We want to know at which share of Te replaced by Se the lattice parameter a of CdTe (zinc blende) comes to 6.11 Å, allowing a deviation of 0.02 Å. Calculations with PET-MAD-S 1.6+D3(BJ) in UPET 0.3.1 give the answer. Keep in mind that the settings are fixed in advance. Only 0, 25, 50, 75 and 100 % can be used.

We start at 50 %. This gives 6.31 Å. This is too high, and a single run does not show which way to go. So a second run is made at 25 %. It gives 6.41 Å.

Following a straight line through the last two points, the target should lie near 100 %. So the next run is at 100 %, the closest setting, and gives 6.10 Å. This is within the tolerance, so the search ends after three runs.

The following table shows each of the runs described above, in chronological order.

| share replaced (%) | a (Å) |
|---|---|
| 50 | 6.31 |
| 25 | 6.41 |
| 100 | 6.10 |